Screening crystals with the wurtzite structure for a given longitudinal speed of sound

Which of these 8 crystals with the wurtzite structure has a longitudinal speed of sound of 6.14 km/s, within 0.10 km/s? We calculate the longitudinal speed of sound with PET-OMAD-S in UPET, one candidate at a time. The table below lists the mean nearest-neighbour distance of each candidate, taken from earlier calculations.

```
candidate	mean nearest-neighbour distance (Å)
HgTe	2.82
HgS	2.54
InAs	2.64
CuI	2.57
CdO	2.19
LiF	1.86
HgSe	2.65
InN	2.16
```

We can use what is known about crystals with the wurtzite structure. In earlier results, those with a larger mean nearest-neighbour distance mostly had a lower longitudinal speed of sound, and we choose the next candidate accordingly. For HgTe, our first candidate, the calculation gives 2.55 km/s. Since we are below the target, we move to a smaller mean nearest-neighbour distance. The candidate is InN (2.16 Å), and it gives 5.30 km/s. Fitting a straight line through the last two points, we aim for a mean nearest-neighbour distance of about 1.96 Å. That leads us to LiF (1.86 Å), which gives 6.15 km/s. This crystal is the one we were looking for, since its result lies within the tolerance of the target.